**Finding the pressure that gives TaS2 (R3m) a chosen lattice parameter c**

Calculations with r2SCAN+D3(BJ) in VASP 6.6.1 determine the pressure that brings the lattice parameter c of TaS2 (R3m) to 18.156 Å within 0.030 Å. Runs are possible only at 0, 0.5, 1 and 2 GPa.

Run 1 at 0 GPa: 18.303 Å. As pressure usually shortens the lattice parameters, a value that is too high points to 1 GPa. That run gives 18.017 Å.

A straight line through the last two results points to about 0.51 GPa. The nearest setting, 0.5 GPa, gives 18.149 Å. The search is complete after three runs, as this result lies within tolerance.